A crystal with a target longitudinal speed of sound among crystals that contain cobalt

I wanted to find, among 15 crystals that contain cobalt, one with a longitudinal speed of sound of 6.55 km/s give or take 0.09 km/s. Each candidate was calculated in turn with PET-OMat-S in UPET.

These are the candidates and their mean atomic mass, which I already had.

```
candidate    structure  mean atomic mass (u)
Fe6CoPt         P4/mmm                 73.64
Hf3Co3Si2Ge        P-6                 93.45
TaCoNiRu          Pmmm                 99.91
Ta4Co4NiRu      P4/mmm                111.93
Co3Cu            P-3m1                 60.09
Co2Si3Ge         Pn-3m                 45.79
Al6CoPtRh4      P4/mmm                 68.96
Ti2Al5Co        P4/mmm                 36.20
CoNi4Cu2Pt        P3m1                 76.98
TaCo2Mo           Cmmm                 98.69
ZrVCo4Si4         C2/m                 49.02
Mn2Co2N           Cmmm                 48.35
CoRu4            P-3m1                 92.64
Co2NiPd         P4/mmm                 70.74
Co2NiTe4        spinel                 98.14
```

Among crystals that contain cobalt, a higher mean atomic mass has mostly gone with a lower longitudinal speed of sound in earlier results. I relied on that when picking candidates. I began with Hf3Co3Si2Ge. Its longitudinal speed of sound comes out at 5.24 km/s. To bring the value up, Co3Cu is chosen for its lower mean atomic mass (60.09 u). Result: 5.44 km/s. That is too low. The next candidate has a lower mean atomic mass. It is Ti2Al5Co, at 36.20 u, and it gives 7.25 km/s. The straight line through the last two points hits the target around a mean atomic mass of 45.44 u. Co2Si3Ge is closest among the rest, with 45.79 u, and gives 6.54 km/s. So this is the crystal I was looking for.